In this example, the question is which of 11 films that contain tin has a minimum direct gap of 2.3 eV, within 0.1 eV. We calculate the minimum direct gap for one candidate at a time, using PBE in Quantum ESPRESSO 7.5.

Since the mean nearest-neighbour distance of each candidate was calculated earlier, we can list it right away:

| candidate | crystal structure | film | mean nearest-neighbour distance (Å) |
|---|---|---|---|
| Sn2Pb3S5(010) | C2/m | 8.4 Å | 2.69 |
| HfSnO4(100) | P-42_1m | 7.3 Å | 2.02 |
| ZnSnN2(11-20) | R3m | 6.8 Å | 2.00 |
| Ba2Sn(010) | Pnma | 11.4 Å | 3.48 |
| SnS(110) | Pnma | 7.6 Å | 2.60 |
| GeSn4Te4Se(11-20) | R3m | 6.6 Å | 2.80 |
| TiSnO4(010) | Cmmm | 6.7 Å | 1.96 |
| MgCdSn2O6(0001) | – | 10 Å, Cd at the surface | 2.05 |
| SnGeSiC(11-20) | P3m1 | 7.5 Å | 2.06 |
| SnPb2Se2S(11-20) | P3m1 | 6.5 Å | 2.70 |
| MgSnO3(0001) | R-3 | 19.0 Å | 2.04 |

Among films that contain tin, those with a larger mean nearest-neighbour distance have mostly shown a smaller minimum direct gap in earlier results. That rule guides the choice here.

As a first try, Ba2Sn(010) gives 0.2 eV. Because the result is too low, we choose SnS(110), whose mean nearest-neighbour distance of 2.60 Å is smaller. Its result is 1.1 eV. That falls short, so the next candidate is ZnSnN2(11-20), with a smaller mean nearest-neighbour distance of 2.00 Å. Its result is 0.3 eV. This time the rule of thumb did not hold: ZnSnN2(11-20) took us further from the target. Clearly the mean nearest-neighbour distance is not the only factor, so we go on. Because the result is too low, we choose TiSnO4(010), whose mean nearest-neighbour distance of 1.96 Å is smaller. Its result is 2.3 eV. This crystal matches the target, which ends the search after four runs.